Selecting a crystal by its density from among crystals that contain cobalt

Among 17 crystals that contain cobalt, one is sought with a density of 10.24 g/cm³, within 0.20 g/cm³. Since each density must be calculated with MACE-MPA-0 in MACE, the candidates are taken one by one.

The mean atomic mass is already known for each candidate and is listed below.

```
candidate             mean atomic mass (u)
Co2Rh (C2/m)                          73.6
Fe2CoNi3Pt2 (Pmmm)                    92.1
Fe2CoNi (Pmm2)                        57.3
MnCoB2 (P2_1/m)                       33.9
CoNiSeS (P-6m2)                       57.2
Co8CN (Fm-3m)                         49.7
CoPdSn2 (Pnnm)                       100.7
MgCo5O6 (Cm)                          34.6
CoAgPtRu (Pmmm)                      115.7
HfTa2NbAl2Co6 (P3m1)                  86.7
Zr6AlCoSb (P-6)                       83.9
CoNi2Cu (Cmmm)                        60.0
CoGe2 (Cmce)                          68.1
Zr4CoCu (I422)                        81.2
Co2Ni3Cu (Cm)                         59.6
Co3Ni8Pt (C2/m)                       70.1
CoIrSiGe (Pmn2_1)                     88.0
```

Among crystals that contain cobalt, a higher mean atomic mass has mostly been found together with a higher density in earlier results. The search makes use of this. The search opens with Fe2CoNi3Pt2. Its density is 12.16 g/cm³. Too high. We move to a lower mean atomic mass and take Co2Rh, whose mean atomic mass is 73.6 u. The result is 9.91 g/cm³. A straight line through the last two results puts the target at a mean atomic mass of about 76.3 u. Of the remaining candidates, Zr4CoCu comes nearest (81.2 u), and it gives 7.16 g/cm³. The calculation for Zr4CoCu does not follow the rule of thumb, since it moved away from the target. The mean atomic mass alone is therefore not decisive, and the search continues. Since the value lies below the target, CoIrSiGe follows, with its higher mean atomic mass of 88.0 u. It yields 10.43 g/cm³. The target is met by CoIrSiGe, which gives 10.43 g/cm³.